# Zn5TeC2 (P-62m): setting the maximum zone-centre phonon frequency without LO shift by means of biaxial strain in the (0001) plane

This section describes a search for the biaxial strain in the (0001) plane that brings the maximum zone-centre phonon frequency without LO shift of Zn5TeC2 (P-62m) to 768.53 cm⁻¹, within 2.00 cm⁻¹. All runs use PBE in GPAW. Runs can be carried out at -3, -2, -1 and 0 % only.

At -1 %, the starting point, the calculation returns 764.79 cm⁻¹. This is too low. Since a single run does not show in which direction to move, a second run is made at -3 %, giving 740.10 cm⁻¹. The previous step increased the distance to the target, so the search continues on the other side at 0 %, with the result 775.19 cm⁻¹. The target of 768.53 cm⁻¹ lies between the results for -1 % and 0 %, which are neighbouring settings, but neither result is within the tolerance. The closer of the two is -1 %, with 764.79 cm⁻¹. Linear interpolation between the two results places the target at about -0.6 %.

All runs discussed in this section are collected in the following table, ordered as they were made.

| strain (%) | max. phonon at Γ, no LO shift (cm⁻¹) |
|---|---|
| -1 | 764.79 |
| -3 | 740.10 |
| 0 | 775.19 |